**Search for the strain along [010] under uniaxial stress at which Nb2VNi (Ama2) reaches a set density**

Aim: the strain along [010] under uniaxial stress that brings the density of Nb2VNi (Ama2) to 8.281 g/cm³, within 0.005 g/cm³. Method: PBEsol in the unnamed plane-wave code. My calculations are restricted to the settings -1.6, -0.8, 0, +0.8 and +1.6 %, so I cannot evaluate any value in between.

At 0 %, the first calculation yields 8.328 g/cm³. So far the value is too high. It is known that stretching a crystal usually lowers its density. I therefore choose +1.6 % as the next setting and obtain 8.281 g/cm³. This is close enough to 8.281 g/cm³, so no further run is needed.